Which of 12 films that contain calcium has a density of states near the Fermi level of 0.27 states/eV per atom, within 0.03 states/eV per atom? The density of states near the Fermi level is calculated for one candidate at a time with PBE in GPAW.

The table lists the mean nearest-neighbour distance of each candidate, taken from earlier calculations.

| candidate | crystal structure | film | mean nearest-neighbour distance (Å) |
|---|---|---|---|
| BaCaSi4(11-20) | – | 8 Å, Ba at the surface | 2.6281 |
| CaYSi4(11-20) | – | 8 Å, Y at the surface | 2.6094 |
| Ca6MgAu(100) | C2/m | 11.8 Å | 3.0019 |
| CaAl2Ge2(11-20) | P-3m1 | 6.3 Å | 2.6445 |
| CaGa2GeTe(11-20) | P6_3mc | 6.4 Å | 2.6682 |
| Ca2CdPd(010) | – | 8 Å, Ca at the surface | 2.8731 |
| CaGa2C2(110) | P2/m | 10.2 Å | 2.0553 |
| CaAl2GaAs(11-20) | P3m1 | 6.3 Å | 2.6827 |
| CaMg(11-20) | – | 7 Å, Ca at the surface | 3.3156 |
| Ba2Ca3Al5Si5(11-20) | – | 10 Å, Ba at the surface | 2.6915 |
| SrCaMg2(11-20) | – | 7 Å, Sr at the surface | 3.3281 |
| CaYAl4Si4(11-20) | – | 8 Å, Y at the surface | 2.5946 |

In earlier results on films that contain calcium, the density of states near the Fermi level was mostly higher for those with a larger mean nearest-neighbour distance. This trend guides the choice.

The first candidate is CaYAl4Si4(11-20), with a density of states near the Fermi level of 0.48 states/eV per atom.

The value is too high. Moving to a smaller mean nearest-neighbour distance, we take CaGa2C2(110), whose mean nearest-neighbour distance is 2.0553 Å, and obtain 0.24 states/eV per atom.

That matches the target of 0.27 states/eV per atom, and the search among the crystals stops here.